# Finding a wanted elastic constant C11 among crystals of space group R-3m that contain oxygen

The aim is to find, among 10 crystals of space group R-3m that contain oxygen, a crystal whose elastic constant C11 is 61.4 GPa within 7.0 GPa. We use r2SCAN in the unnamed code and calculate one candidate at a time.

Earlier calculations give the volume per atom for every candidate, as listed here.

```
candidate,volume per atom (Å³)
LiCoO2,7.94
AlGaCu2O4,10.39
InCuO2,13.67
BaHgO2,23.83
YCuO2,15.31
AlGaAg2O4,11.49
LiRhO2,9.40
AlGaAu2O4,11.58
ScAuO2,13.80
NaCoO2,9.28
```

For crystals of space group R-3m that contain oxygen, earlier results suggest that as the volume per atom rises, the elastic constant C11 tends to fall. That helps in choosing which candidate to try.

Our first choice is AlGaAg2O4, with a result of 285.1 GPa. Since the value is too high, we move to YCuO2, which has a larger volume per atom (15.31 Å³). The result is 191.7 GPa. The result is above the target. Next is BaHgO2, with a larger volume per atom of 23.83 Å³, which gives 63.0 GPa. So this is the crystal that matches the target of 61.4 GPa, and the search ends.